Finding a crystal with a required ionisation energy among films that contain cadmium

This section shows how to search a set of 14 films that contain cadmium for an ionisation energy of 4.985 eV, within 0.080 eV. The ionisation energy of each candidate is calculated in turn with PBEsol in VASP.

Before we begin, it is helpful to see the mean nearest-neighbour distance of each candidate. The values in the table come from earlier calculations.

| candidate | crystal structure | film | mean nearest-neighbour distance (Å) |
|---|---|---|---|
| CdSnP2(11-20) | P3m1 | 6.2 Å | 2.4766 |
| HfCdAs2O8(100) | I-4m2 | 3.4 Å | 1.8017 |
| CdHgSeS(11-20) | – | 8 Å, Se at the surface | 2.5283 |
| CdO(11-20) | wurtzite | 7.3 Å | 2.1364 |
| Mg3ZnCd2Te6(010) | Cm | 6.8 Å | 2.7054 |
| Cd5Te2S3(110) | – | 10 Å, Te at the surface | 2.5352 |
| CdPbSeS(11-20) | R3m | 8.0 Å | 2.6145 |
| CdS(110) | zinc blende | 14.4 Å | 2.4933 |
| ZnCd2Hg2S5(100) | Imm2 | 4.1 Å | 2.3928 |
| SrCd2As2(10-11) | P-3m1 | 10.2 Å | 2.7523 |
| ZnCdSeS(11-20) | R3m | 6.1 Å | 2.3567 |
| Cd5Se2S3(010) | Cm | 8.4 Å | 2.5011 |
| CsCdBr3(10-10) | P6_3/mmc | 19.8 Å | 2.9547 |
| BaCdSbF(100) | P4/nmm | 9.1 Å | 2.6816 |

It helps to know a trend seen in earlier results for films that contain cadmium: a larger mean nearest-neighbour distance usually comes with a lower ionisation energy. We rely on this trend when picking candidates.

To begin with, we calculate ZnCdSeS(11-20) and find an ionisation energy of 5.788 eV.

The result exceeds the target. Following the rule of thumb, we move to a larger mean nearest-neighbour distance and calculate CdPbSeS(11-20), whose mean nearest-neighbour distance is 2.6145 Å. The result is 4.969 eV.

This is the crystal we were looking for, and the search ends here after two runs.